In this exercise, the minimum direct gap of 9 crystals of four elements is calculated one at a time with PBE0 in the unnamed plane-wave code until one comes within 0.200 eV of 4.863 eV. Structures were not relaxed with the method used here but earlier, with r2SCAN. The following table gives the mean atomic mass, which is known in advance for all candidates:

```
candidate,mean atomic mass (u)
Ba3Ti2SnO9 (Cmmm),51
MgZn2Se2S (P3m1),58
YSc2InN4 (I4/mmm),44
BaSrZr2O6 (P4/mmm),50
GeBi2Te2S2 (I-4m2),116
Sc2GeTe3Se (Imm2),89
Zr2HfTiO8 (P2/m),45
CaZnSi2O6 (C2/c),26
La2Ag2Si3O10 (I4/mmm),43
```

For crystals of four elements, the mean atomic mass and the minimum direct gap mostly move in opposite directions in earlier results, with a higher mean atomic mass going with a smaller minimum direct gap. The choice below follows this. Starting with GeBi2Te2S2, the result is 0.564 eV. With the value below the target, MgZn2Se2S is chosen for its lower mean atomic mass of 58 u. It yields 3.456 eV. The last two results, joined by a straight line, point to a mean atomic mass of about 30 u. Of those left, CaZnSi2O6 with 26 u is nearest. It yields 7.097 eV. Taking a straight line through the last two points, the target falls at a mean atomic mass of about 46 u. Nearest among the rest is Zr2HfTiO8 at 45 u, giving 4.811 eV. That is within the tolerance, so this crystal is the answer, found after four runs.